Which of 10 crystals of space group P-6m2 has a density of states near the Fermi level of 0.77 states/eV per atom, within 0.03 states/eV per atom? We calculated the density of states near the Fermi level with r2SCAN in VASP 6.6.1, one candidate at a time. Prior to these calculations, the geometries were relaxed with rev-vdW-DF2.

For all candidates, the mean atomic mass is known in advance, as listed below.

| candidate | mean atomic mass (u) |
|---|---|
| TaReTe4 | 146.26 |
| ScB3N4 | 16.68 |
| ReWSe2S2 | 98.69 |
| TiReSe4 | 91.66 |
| NbWTe4 | 131.19 |
| VMnBr2N2 | 48.95 |
| ReMoS4 | 68.40 |
| WMoBi2I2 | 158.59 |
| TaWP2I2 | 113.42 |
| NbTeS | 84.19 |

Earlier results establish a tendency within crystals of space group P-6m2: those with a higher mean atomic mass mostly have a higher density of states near the Fermi level. The candidates were chosen with this in mind. For WMoBi2I2, the first candidate, the calculation yields 1.06 states/eV per atom. Since the result is too high, TaWP2I2, whose mean atomic mass is lower at 113.42 u, was calculated next, giving 0.77 states/eV per atom. As this value matches the target within the tolerance, the search ends with this crystal, after two runs in total.